The question for AlSb (zinc blende) is which thickness of a film with (110) faces puts its ionisation energy at 5.015 eV, allowing 0.005 eV either way. We find out with LDA calculations in PySCF 2.15.1. All structures used here had first been relaxed with PBE. Calculations were possible only at 4.4, 8.8, 13.2 and 17.6 Å.

Our first run is at 4.4 Å, and it comes out at 5.360 eV. Because the starting setting was already at the edge of the range, a result that is too high leaves the search with only one direction to move in. Trying 8.8 Å next gives 5.054 eV. The last step went the right way but not far enough, so we go further, to 17.6 Å. It gives 4.999 eV. The runs at 8.8 Å and 17.6 Å lie on either side of the target, so we go to 13.2 Å between them, which gives 5.012 eV. Since the result now agrees with the target within the tolerance, no further runs are needed.